## How biaxial strain in the (0001) plane controls the electronic permittivity of GaCuO2 (P6_3/mmc)

The task: find the biaxial strain in the (0001) plane at which the electronic permittivity of GaCuO2 (P6_3/mmc) comes to 5.84, within 0.01. The runs use PBE in VASP 6.6.1. We may pick from -1, 0, +1 and +2 %. No other setting can be run.

The search begins at 0 %, with a result of 5.80. The result is too low. One run says nothing about direction. So +2 % is tried. The result is 5.74. A straight line through the last two runs reaches the target near -1.3 %. The closest available setting is -1 %. It gives 5.84. That is close enough to 5.84. The search stops after three runs.

The table below lists every run described above, in the order in which it was made.

| strain (%) | electronic relative permittivity |
|---|---|
| 0 | 5.80 |
| 2 | 5.74 |
| -1 | 5.84 |